For SrRuO3 (I4/mcm), the aim is a strain normal to the plane of 2.90 %, within 0.30 %, by adjusting the biaxial strain in the (001) plane. Each run is calculated with MACE-MPA-0 in MACE 0.3.16. Runs could be performed at -2.4, -1.2, +1.2 and +2.4 % and at no other settings.

The search starts at +2.4 %, which gives −2.65 %. The result is too low, and because a crystal that is stretched in a plane usually gets thinner across it, the search moves to +1.2 %, where the value is −1.37 %. A straight line through the last two runs reaches the target at about −2.8 %. The nearest available setting, −2.4 %, gives 2.99 %. With this value inside the tolerance, no further runs are needed.